Out of 8 crystals that contain sulfur, the goal is one with a maximum atomic spin moment of 0.946 μB, within 0.010 μB. Candidates are calculated one after another with r2SCAN+rVV10 in the unnamed plane-wave code. The crystal structures were relaxed beforehand with PBE+D3(BJ), not with the method used for these values.

For each candidate, the density of states near the Fermi level is known from earlier work. The table lists them.

```
candidate         DOS within 0.2 eV of the Fermi level (states/eV per atom)
VWS4 (P-6m2)                                                           0.14
VBiSe2S2 (P3m1)                                                        0.38
VMoSeS3 (P3m1)                                                         0.10
VFeSe2S2 (P-6m2)                                                       0.32
VCoSe2S2 (P-6m2)                                                       0.38
ScVSe2S2 (P3m1)                                                        0.27
VAsSe2S2 (P3m1)                                                        0.25
HfVS4 (P2/m)                                                           0.34
```

A rule of thumb from earlier work on crystals that contain sulfur: where the density of states near the Fermi level is higher, the maximum atomic spin moment is mostly larger. This guides the choice here.

Starting with HfVS4, the result is 1.143 μB. That is too high, so the next candidate should have a lower density of states near the Fermi level: ScVSe2S2, with 0.27 states/eV per atom. It gives 0.938 μB. So this crystal is the one, found after two runs.